# Which of the crystals that contain chromium has the wanted mean nearest-neighbour distance

Among 10 crystals that contain chromium, the question is which has a mean nearest-neighbour distance of 2.09 Å, within 0.02 Å. To answer it, candidates are calculated in turn with PBEsol in VASP. Each candidate's mean atomic mass is known from the start and appears in the following table.

| candidate | mean atomic mass (u) |
|---|---|
| Cr4CdFeS8 (F-43m) | 45.19 |
| TiCrN2 (P-6m2) | 31.97 |
| Cr3Sn (Pm-3n) | 68.67 |
| MnCr3Se4 (P2/m) | 65.85 |
| K2CrF4 (I4/mmm) | 29.45 |
| LiCrS2 (C2/m) | 30.76 |
| RbKCrF6 (F-43m) | 32.28 |
| Cr3W (Fm-3m) | 84.96 |
| HfTiCr2N2 (Pm) | 59.73 |
| CrGaP (P-62m) | 50.90 |

Earlier data on crystals that contain chromium show a tendency that helps here. Those with a higher mean atomic mass mostly also have a larger mean nearest-neighbour distance, and the next candidate is chosen accordingly. For TiCrN2, the first candidate, the calculated mean nearest-neighbour distance is 1.94 Å. Because this is too low, we try Cr4CdFeS8, which has a higher mean atomic mass (45.19 u), and obtain 2.35 Å. Joining the last two results by a straight line, the target falls at a mean atomic mass of roughly 36.81 u. Among those left, RbKCrF6 with 32.28 u is nearest, and its result is 2.08 Å. RbKCrF6 meets the target with 2.08 Å, after three runs.